We seek the pressure at which the volume per atom of Ti3Al2Mo3C4 (P-3m1) reaches 11.67 Å³ within 0.03 Å³, using calculations with PBEsol in GPAW. Runs exist for 0, 4, 8 and 12 GPa and for no other setting.

The calculation at 0 GPa comes first and gives 12.28 Å³.
Because pressure lowers the volume per atom, a value that is too high calls for 8 GPa. This gives 11.84 Å³.
From a straight line through the last two results, the target lies at about 11.1 GPa. We run at 12 GPa, the nearest setting available, and obtain 11.65 Å³.
The result matches the target of 11.67 Å³ within tolerance, and no further runs are needed.

The following table collects all runs from the preceding description, in the order in which they were made.

```
pressure (GPa),volume per atom (Å³)
0,12.28
8,11.84
12,11.65
```